We want to find the biaxial strain in the (0001) plane at which WSeS (P-6m2) attains a mean nearest-neighbour distance of 2.4760 Å, to within 0.0008 Å. This is done with a series of calculations using vdW-DF-cx in SIESTA 5.4.2. The calculations, however, can only be carried out at -3, -2, -1 and 0 %, and at no other settings.

Starting at 0 %, we obtain 2.4875 Å. The result up to this point is too high. It is known that stretching a crystal usually moves its atoms apart, so the setting has to be shifted accordingly, and with −2 % the calculation gives 2.4761 Å. The result is close enough to the target value of 2.4760 Å to fall within the tolerance, and the search is complete after two runs.